I search 12 crystals that contain indium for a band gap of 1.4 eV ± 0.1 eV, calculating one candidate after another with rSCAN in VASP.

The mean atomic mass is already known for each candidate, as listed below.

| candidate | mean atomic mass (u) |
|---|---|
| InAg3 (Cu3Au type) | 109.6 |
| InAu4Pd7 (P-43m) | 137.3 |
| GaInN2 (P-4m2) | 53.1 |
| InPt3 (Cu3Au type) | 175.0 |
| YSc2InN4 (Pmm2) | 43.7 |
| MgInAg2 (Heusler) | 88.7 |
| YAlInN3 (Imm2) | 45.5 |
| ScAlGaInO6 (R3) | 35.2 |
| InO (I4/mmm) | 65.4 |
| In3SbAs2 (P3m1) | 102.7 |
| InFe3 (Cu3Au type) | 70.6 |
| InBP2 (P-4m2) | 46.9 |

Among crystals that contain indium, a higher mean atomic mass has mostly gone with a smaller band gap in earlier results. This guides which candidate I try next.

My first run is for GaInN2. The band gap is 0.7 eV. Since the value falls short, I move to a lower mean atomic mass and choose YSc2InN4 (43.7 u). The result is 1.2 eV. Fitting a straight line to the last two results gives a mean atomic mass of about 39.9 u. The nearest candidate left is ScAlGaInO6, at 35.2 u, which gives 3.9 eV. The search closes without a hit. Aiming at 1.4 eV, I expected the wanted mean atomic mass to fall between 35.2 u and 43.7 u, following the results so far and the search rule. No candidate left untried falls in that range. My closest result was 1.2 eV, for YSc2InN4.